### Films that contain nitrogen: identification of a crystal with a specified work function

The search covers 10 films that contain nitrogen, with the aim of finding a work function of 2.88 eV (tolerance 0.09 eV). Candidates were calculated one after another with PBEsol in SIESTA 5.4.2. The candidates and their mean nearest-neighbour distances, as obtained in earlier calculations, are as follows.

| candidate | crystal structure | film | mean nearest-neighbour distance (Å) |
|---|---|---|---|
| TiWN2(10-10) | P-3m1 | 4.9 Å | 2.0423 |
| HfWN2(11-20) | P-6m2 | 5.5 Å | 2.1086 |
| Al2RuN3(010) | Pmmn | 6.2 Å | 2.0224 |
| RuAsN(100) | Pmn2_1 | 4.2 Å | 1.9274 |
| ZrTiN2(110) | P4/mmm | 8.9 Å | 2.1185 |
| ZrN(001) | rock salt | 6.8 Å | 2.2184 |
| TiMoN(110) | I4_1md | 7.4 Å | 1.9821 |
| Li2Zn3CuN3(110) | – | 10 Å, Cu at the surface | 1.9835 |
| TiN(110) | rock salt | 10.5 Å | 2.0497 |
| Ti3CN2(001) | I4/mmm | 6.4 Å | 2.0732 |

Earlier results for films that contain nitrogen show that those with a larger mean nearest-neighbour distance mostly have a smaller work function. This trend guided the choice of candidates. Starting with TiMoN(110), the work function comes out as 3.06 eV. The result is too high. The next candidate, Li2Zn3CuN3(110), has a larger mean nearest-neighbour distance (1.9835 Å) and gives 4.38 eV. The result for Li2Zn3CuN3(110) moved away from the target, contrary to the rule of thumb, so the mean nearest-neighbour distance alone does not determine the outcome. The search was continued. To lower the result, a candidate with a larger mean nearest-neighbour distance was selected: ZrTiN2(110), with 2.1185 Å. It gives 2.16 eV. A straight line through the last two points reaches the target at a mean nearest-neighbour distance of about 2.0747 Å. Among the candidates not yet calculated, Ti3CN2(001) (2.0732 Å) is closest and yields 2.87 eV. The result matches the target of 2.88 eV within the tolerance, so this is the crystal sought.